You want to know what biaxial strain in the (0001) plane brings the mean nearest-neighbour distance of AlGaIn2O6 (R3) to 1.940 Å, give or take 0.002 Å. I find out with PBEsol in VASP. The available runs cover -2, -1, 0, +1 and +2 %, with nothing in between.

At 0 %, the first run comes out at 1.958 Å. The value so far is too high. Since stretching a crystal usually moves its atoms apart, I move to -1 %, which gives 1.948 Å. A straight line through the last two runs reaches the target at about -1.8 %. The nearest setting available is -2 %, and it gives 1.939 Å. It falls within the tolerance, which ends the search after three runs.